# A survey of crystals that contain nitrogen in pursuit of a target density

The task is to find, among 9 crystals that contain nitrogen, one whose density equals 5.44 g/cm³ to within 0.30 g/cm³. Candidates are calculated one after another with PET-MAD-S 1.6, using UPET 0.3.1.

The mean atomic mass is already known for each candidate and is listed in the following table.

```
candidate	mean atomic mass (u)
TaWN (P3m1)	126.3
HfW2MoN4 (P-3m1)	87.3
CdGeBiN (P3m1)	102.0
Zr5HfCN5 (Cm)	59.7
YSc2GaN4 (Cm)	38.1
NbAl2WN4 (P3m1)	48.3
Zr3Si3N8 (R-3m)	33.6
Au4NCl (I-4m2)	139.6
Ta2Nb3N5 (Amm2)	71.1
```

For crystals that contain nitrogen, earlier work suggests a general tendency: where the mean atomic mass is higher, the density is mostly higher as well. The search makes use of this. For CdGeBiN, the first crystal examined, the result is 7.27 g/cm³. Since the value is too high, the next candidate should have a lower mean atomic mass. HfW2MoN4, with 87.3 u, gives 13.89 g/cm³. With HfW2MoN4, the value moved in the wrong direction, a reminder that the mean atomic mass is only a rough guide. The search proceeds. Since the value is too high, the next candidate should have a lower mean atomic mass. Zr3Si3N8, with 33.6 u, gives 5.04 g/cm³. The target should lie near a mean atomic mass of 36.0 u, by a straight line through the last two results. YSc2GaN4 has 38.1 u, the nearest value left. The calculation gives 5.40 g/cm³. That matches the target of 5.44 g/cm³, so this crystal is the one being looked for.